For NaMoO2 (R-3m), I searched for the biaxial strain in the (0001) plane that gives a mean nearest-neighbour distance of 2.1911 Å within 0.0010 Å, using PBE in CP2K. The setting can only take the values -1.2, 0, +1.2 and +2.4 %.

The initial calculation at 0 % gives 2.1839 Å. The value so far is too low. Since stretching a crystal usually moves its atoms apart, the next setting to try is +2.4 %, which gives 2.1994 Å. The last two runs, joined by a straight line, reach the target at roughly +1.1 %. At +1.2 %, the nearest possible setting, the result is 2.1917 Å. That is close enough to 2.1911 Å to be within the tolerance, so no further runs are needed.